**Screening crystals that contain silver by Fermi velocity**

The task: find one of 9 crystals that contain silver whose Fermi velocity is 13.2 ×10⁵ m/s, within 0.3 ×10⁵ m/s. We calculate candidates one by one with PBE in PySCF. All structures are first relaxed with PBEsol. Only then do we compute the values.

The mean atomic mass of every candidate is already known. The table lists it.

| candidate | structure | mean atomic mass (u) |
|---|---|---|
| Al2CoAg | Heusler | 55.19 |
| Al3Ag | Cu3Au type | 47.20 |
| AgPt3 | Cu3Au type | 173.28 |
| TmInAg2 | Heusler | 124.87 |
| NbAg | P4/mmm | 100.39 |
| Al3Ag | Cmmm | 47.20 |
| AgRh3 | P4/mmm | 104.15 |
| AgRu3 | P4/mmm | 102.77 |
| Hf2Ag | I4/mmm | 154.95 |

The choice follows a trend from earlier results for crystals that contain silver: a higher mean atomic mass mostly comes with a lower Fermi velocity.

1. The first candidate is AgRh3. Its Fermi velocity comes out as 4.0 ×10⁵ m/s.
2. We need a higher value, so we move to a lower mean atomic mass. Al3Ag (Cu3Au type) has 47.20 u and gives 13.1 ×10⁵ m/s.

That matches the target of 13.2 ×10⁵ m/s, and we stop here after two runs.